## Density of In4Te2SeS (Cm) as a function of share of In replaced by Ga

Goal: find the share of In replaced by Ga at which the density of In4Te2SeS (Cm) reaches 5.21 g/cm³, within 0.01 g/cm³. Calculations with rev-vdW-DF2 in VASP. We can compute at 0, 25, 50, 75 and 100 %, and at no setting in between.

The first calculation, at 75 %, returns 5.04 g/cm³. The value falls short of the target. A probe at 25 % returns 5.23 g/cm³. 25 % and 75 % bracket the target. Run at 50 % gives 5.17 g/cm³. The target of 5.21 g/cm³ is bracketed by the neighbouring settings 25 % and 50 %, yet both results miss the tolerance. The nearer one is 25 %, giving 5.23 g/cm³. A straight line between them reaches 5.21 g/cm³ at about 33 %. No available setting meets the target.